I search for the strain along [001] under uniaxial stress that gives BaP2H4O4 (Ccce) a transverse strain of 0.16 % (tolerance 0.03 %), calculating with r2SCAN+D3(BJ) in VASP 6.6.1. The settings available to me are -1, -0.5, +0.5 and +1 %, and no others.

I start at +1 %, which gives -0.30 %. A crystal that is stretched in one direction usually shrinks across it. With the current value too low, that points me to +0.5 %, and the run there gives -0.14 %. Drawing a straight line through the last two results, I expect the target near -0.44 %. I run the closest setting, -0.5 %, and get 0.14 %. Close enough to 0.16 %. I stop the search after three runs.